The pressure is sought at which the lattice parameter a of Tl3SbCl6 (Fm-3m) comes to 10.562 Å, to within 0.040 Å. Runs use PET-OMat-S with UPET. The entries for this crystal cover 0, 1.5, 3 and 6 GPa and no other settings.

The first run, at 1.5 GPa, gives 11.064 Å. The current result is too high, and pressure usually shortens the lattice parameters. The search therefore moves to 3 GPa. This gives 10.869 Å. The last two results, joined by a straight line, point to about 5.4 GPa. At 6 GPa, the nearest setting, the result is 10.579 Å. This value is close enough to 10.562 Å, so no further runs are needed. Total: three runs.

In the following table, the runs are listed in the order in which they were carried out.

```
pressure (GPa)   a (Å)
1.5             11.064
3               10.869
6               10.579
```